Using SevenNet-0 in SevenNet 0.13.0, we look through 13 crystals that contain tungsten one by one for a transverse speed of sound of 3.19 km/s, within 0.07 km/s.

The mean nearest-neighbour distance of each candidate is already known from earlier calculations and is listed below.

| candidate | structure | mean nearest-neighbour distance (Å) |
|---|---|---|
| WMoSiN | Pmm2 | 2.293 |
| TiTaCo9W | P4mm | 2.526 |
| MnW3 | Fm-3m | 2.713 |
| TaWMoN3 | R3 | 2.198 |
| HfWN2 | P-3m1 | 2.209 |
| TaW2Mo | F-43m | 2.780 |
| CdCuW2O8 | P2 | 1.919 |
| WB3 | R-3m | 1.880 |
| V2W3C5 | P-6m2 | 2.158 |
| W2MoC3 | P-6m2 | 2.197 |
| WGe2 | I4/mmm | 2.692 |
| TaCo6W | P4/mmm | 2.556 |
| ZrHfW2C4 | C2/m | 2.220 |

Among crystals that contain tungsten, a larger mean nearest-neighbour distance has mostly gone with a lower transverse speed of sound in earlier results. We use this to choose the next candidate.

1. The search begins with TiTaCo9W, giving 2.36 km/s.
2. This is below the target, so we move to a crystal with a smaller mean nearest-neighbour distance, namely V2W3C5 (2.158 Å), which gives 3.16 km/s.

That matches the target of 3.19 km/s, and the search stops after two runs.